Here the target is an effective electron mass of 0.240 mₑ, within 0.040 mₑ. There are 8 crystals of space group R3m to choose from. We work through them one at a time with TASK in VASP. The structures were relaxed beforehand with HSE06. Each candidate's band gap is already known from earlier work. Here they are.

```
candidate  band gap (eV)
YAsO3              5.909
GaBN2              3.943
MgZnSe2            3.258
AlBN2              4.364
ZnAlAsSe           2.887
ScBN2              3.481
InBN2              1.639
InAsO3             4.183
```

We use a rule from earlier results for crystals of space group R3m. A larger band gap usually comes with a larger effective electron mass. This guides the choice.

First up is YAsO3, with a result of 1.100 mₑ. A smaller band gap should bring the value down. So we try ScBN2, at 3.481 eV. The result is 1.357 mₑ. So ScBN2 moved us away from the target. The rule of thumb fails here, and the band gap is not the whole story. The search goes on. A smaller band gap should bring the value down. So we try InBN2, at 1.639 eV. The result is 0.217 mₑ. So this crystal is the one sought. We stop here.